Which of these 10 crystals that contain titanium has a density of states near the Fermi level of 0.591 states/eV per atom, within 0.010 states/eV per atom? We calculate the density of states near the Fermi level for one candidate at a time, using r2SCAN in the unnamed code. Earlier calculations give us the volume per atom of every candidate, listed here:

| candidate | structure | volume per atom (Å³) |
|---|---|---|
| TiTaAl2 | P4/mmm | 16.3 |
| TiV2N | P4/nmm | 11.6 |
| TiB | Cmcm | 10.6 |
| TiIrSi | P-62m | 14.4 |
| Ti2CN | Pnnm | 9.9 |
| TiNbN2 | R-3m | 10.1 |
| Ti3CdC | Pm-3m | 15.1 |
| Ti2Pb2O5 | P4/mmm | 13.9 |
| Ti2InN | R3m | 14.3 |
| Ti2VC3 | P-3m1 | 9.7 |

Here is a helpful pattern from earlier results: among crystals that contain titanium, the volume per atom and the density of states near the Fermi level mostly rise together. So we let the volume per atom guide our choice.

We start with TiNbN2. Its density of states near the Fermi level comes out as 0.406 states/eV per atom.

That is too low, so next we try a crystal with a larger volume per atom: Ti2Pb2O5, whose volume per atom is 13.9 Å³. It gives 0.305 states/eV per atom.

The result for Ti2Pb2O5 moved away from the target, against the rule of thumb. So the volume per atom does not decide everything here, and we carry on with the search. To bring the value up, we go to a crystal with a larger volume per atom: TiTaAl2, at 16.3 Å³. This gives 0.598 states/eV per atom.

This crystal matches the target of 0.591 states/eV per atom, so we are done after three runs.